### Setting the minimum direct gap of ZnTe (zinc blende) by biaxial strain in the (001) plane

The goal is the biaxial strain in the (001) plane at which ZnTe (zinc blende) has a minimum direct gap of 1.121 eV, to within 0.008 eV. Each run uses PBEsol in Quantum ESPRESSO. Calculations can be done for -0.8, 0, +0.8 and +1.6 % and for no other setting.

Start at 0 %. This gives 1.267 eV.

The value is too high. One run cannot tell the direction. We try -0.8 % next and get 1.274 eV.

The result moved away from the target, so we reverse and try +1.6 %. This gives 1.117 eV.

The target is 1.121 eV, and this result lies within the tolerance. We stop here.